Which biaxial strain in the (0001) plane brings the volume per atom of ZnCdTe2 (P3m1) to 31.70 Å³, give or take 0.10 Å³? The answer comes from PBEsol calculations in GPAW 26.7.0. The data set covers -3, -1.5, 0, +1.5 and +3 % and no intermediate settings.

At −3 %, the starting run gives 29.52 Å³. The value so far is too low. Since stretching a crystal usually gives it more volume, the next run uses 0 %, which gives 30.75 Å³. Drawing a straight line through the last two results puts the target near +2.3 %. The closest setting on offer, +3 %, gives 32.00 Å³. With the target somewhere between 0 % and +3 %, the next choice is +1.5 %, which gives 31.37 Å³. The search ends without a match. Results for the neighbouring settings +1.5 % and +3 % enclose the target of 31.70 Å³, yet both fall outside the tolerance. Of the two, +3 % comes closest, at 32.00 Å³. Linear interpolation places the target at about +2.3 %.